At which biaxial strain in the (0001) plane does the mean nearest-neighbour distance of CaMg2N2 (P-3m1) come to 2.166 Å, within 0.002 Å? We settle this by calculations with LDA in SIESTA. Calculations are available only at the following settings: -2.4, -1.6, -0.8 and 0 %.

At 0 %, the first run gives 2.194 Å.

The value so far is too high. Since stretching a crystal usually moves its atoms apart, the next setting to try is -0.8 %, which gives 2.181 Å.

Drawing a straight line through the two most recent results, the target lies at roughly -1.72 %. At the nearest setting, -1.6 %, the result is 2.167 Å.

This is close enough to 2.166 Å to end the search, which took three runs in total.

For reference, all of the runs discussed so far are collected in the following table in the order in which they were made.

| strain (%) | mean nearest-neighbour distance (Å) |
|---|---|
| 0 | 2.194 |
| -0.8 | 2.181 |
| -1.6 | 2.167 |